Among 10 crystals of space group I-42d, I look for one with a Debye temperature of 320 K, allowing 5 K either way. Each candidate is calculated separately with WC in SIESTA.

I start from the volume per atom of each candidate, known from earlier calculations:

| candidate | volume per atom (Å³) |
|---|---|
| GaCuSe2 | 22.15 |
| MgSiAs2 | 23.80 |
| InAlSb2 | 32.04 |
| ZnSiAs2 | 21.59 |
| GaAgTe2 | 30.20 |
| GaCuTe2 | 27.58 |
| MgGeAs2 | 25.27 |
| MgSnAs2 | 28.14 |
| ZnGeAs2 | 22.79 |
| InAgS2 | 24.19 |

For crystals of space group I-42d, earlier results suggest that the Debye temperature is mostly lower where the volume per atom is larger. I let this guide the search.

First I calculate GaAgTe2, which gives 174 K.

Too low, so the next candidate should have a smaller volume per atom. I pick ZnSiAs2, with 21.59 Å³, which gives 366 K.

The linear estimate from the last two results is a volume per atom of about 23.65 Å³. Among the remaining crystals, MgSiAs2 with 23.80 Å³ is nearest, and its result is 317 K.

This crystal meets the requirement, so no further candidates need to be checked.